### A search over the thickness of a film with (001) faces for a target mean nearest-neighbour distance in IrMo (Pmma)

The question here is at which thickness of a film with (001) faces the mean nearest-neighbour distance of IrMo (Pmma) reaches 2.6876 Å, within 0.0020 Å. Calculations with PET-OMAD-S in UPET 0.3.1 answer it. Since the calculations can only be done at 4.8, 9.6, 14.4 and 19.2 Å, the question really comes down to which of these settings gets closest.

Starting at 9.6 Å, the value is 2.6705 Å.

The value is too low, but a single run cannot show which way the setting should change. A second run at 19.2 Å gives 2.6863 Å.

That is within the tolerance, so the search stops here.